Task: among 15 crystals of space group P3m1 that contain sulfur, find one with a Young's modulus of 29.49 GPa, within 2.00 GPa. I compute one candidate at a time, using SevenNet-0 in SevenNet 0.13.0.

I start from the formation energies calculated earlier for each candidate.

```json
[
  {"candidate": "MgHg5Se3S3", "formation energy (eV/atom)": -0.3644},
  {"candidate": "MnCd2NiS4", "formation energy (eV/atom)": -0.4572},
  {"candidate": "Zn3HgSe2S2", "formation energy (eV/atom)": -0.5857},
  {"candidate": "Cd2TeS", "formation energy (eV/atom)": -0.5257},
  {"candidate": "Mn5HgSe2S4", "formation energy (eV/atom)": -0.4072},
  {"candidate": "Zn2SeS", "formation energy (eV/atom)": -0.7519},
  {"candidate": "Hg2SeS", "formation energy (eV/atom)": -0.1641},
  {"candidate": "CdHgS2", "formation energy (eV/atom)": -0.3803},
  {"candidate": "Be3HgS4", "formation energy (eV/atom)": -0.6970},
  {"candidate": "ZnBeS2", "formation energy (eV/atom)": -0.8808},
  {"candidate": "Zn2CdHgS4", "formation energy (eV/atom)": -0.5640},
  {"candidate": "NaCoCuS2", "formation energy (eV/atom)": -0.4896},
  {"candidate": "MgZn2SeS2", "formation energy (eV/atom)": -0.9467},
  {"candidate": "GaCuS2", "formation energy (eV/atom)": -0.5067},
  {"candidate": "MgZn2CdS4", "formation energy (eV/atom)": -0.8952}
]
```

For crystals of space group P3m1 that contain sulfur, I know from earlier results that the Young's modulus is mostly lower when the formation energy is higher. I pick candidates accordingly. Starting with MgZn2SeS2: 63.97 GPa. Too high. Moving to a higher formation energy, the next choice is Zn3HgSe2S2 (-0.5857 eV/atom), which yields 53.58 GPa. That is above the target. Next is MgHg5Se3S3, with a higher formation energy of -0.3644 eV/atom. Result: 31.76 GPa. The result is above the target, so the next pick has a higher formation energy. That is Hg2SeS, with -0.1641 eV/atom, and it gives 29.11 GPa. That matches 29.49 GPa, so the search ends here.